Which of the crystals of three elements has the wanted effective electron mass

We look for an effective electron mass of 0.10 mₑ, within 0.02 mₑ, among 15 crystals of three elements. Each candidate gets its own PBEsol calculation in VASP. We start from earlier calculations of the minimum direct gap. The table gives it for every candidate.

\begin{tabular}{lrr}
\hline
candidate & structure & minimum direct gap (eV) \\
\hline
Zn2HgS3 & P1 & 1.01 \\
Ge3SnO8 & P2 & 1.64 \\
CdZnS2 & R3m & 1.27 \\
Cs4SnS4 & P-43m & 2.32 \\
Cd4TeS3 & Cm & 0.37 \\
Mg3BiH3 & Pm-3m & 1.40 \\
Mg3TeSe2 & P3m1 & 1.58 \\
ZrGe3O8 & C222 & 2.59 \\
LiH2N & I-4 & 3.44 \\
Mg2TeSe & Pmn2\_1 & 1.89 \\
LiIn5Te8 & C2 & 0.43 \\
CsNa3S2 & C2/m & 1.95 \\
BiBrO & Pnma & 2.84 \\
BaTeSe & Cc & 0.48 \\
HfSiO4 & P2\_1/c & 3.06 \\
\hline
\end{tabular}

Earlier results for crystals of three elements show that a larger minimum direct gap mostly goes with a larger effective electron mass. This guides the choice among these candidates.

The search begins with HfSiO4. The result is 1.34 mₑ. Since the result is too high, the next choice is Cd4TeS3, with a smaller minimum direct gap of 0.37 eV. The calculation gives 0.09 mₑ. Its result lies within the tolerance of the target value, 0.10 mₑ. This crystal is the one sought.